# A worked search: volume per atom across crystals of space group Pmmm

The task is to find which of 9 crystals of space group Pmmm has a volume per atom of 13.866 Å³, within 0.200 Å³. We shall calculate the volume per atom with MACE-MPA-0 in MACE, taking one candidate after another.

The following table gives the mean atomic mass of each candidate. These values are already known.

```
candidate	mean atomic mass (u)
Mn2HgSn	107
ZrTaV2Si4	61
NbV2WO8	42
BaSrHfPbO6	71
TaNb3N4	64
SiGeSn2O8	39
NbMnB4	32
Fe3Co4Pd5	78
Ga3InN4	48
```

In earlier results for crystals of space group Pmmm, the mean atomic mass and the volume per atom mostly rise together, with a higher mean atomic mass going with a larger volume per atom. This tells us which candidate to pick.

We begin with SiGeSn2O8, which gives a volume per atom of 10.800 Å³.

The result is below the target, so the next candidate should have a higher mean atomic mass. We choose TaNb3N4, with 64 u, and get 11.132 Å³.

That is too low, so we pick a crystal with a higher mean atomic mass: Fe3Co4Pd5, whose mean atomic mass is 78 u. It gives 13.375 Å³.

We are below the target, so we go to Mn2HgSn, whose mean atomic mass is higher at 107 u. This gives 18.279 Å³.

Here the search finishes, and it has not turned up the crystal we wanted. Based on our results and on the rule used to choose candidates, a mean atomic mass between 78 u and 107 u would be expected, but none of the candidates still untried has one. Of everything we computed, Fe3Co4Pd5's value of 13.375 Å³ was the closest.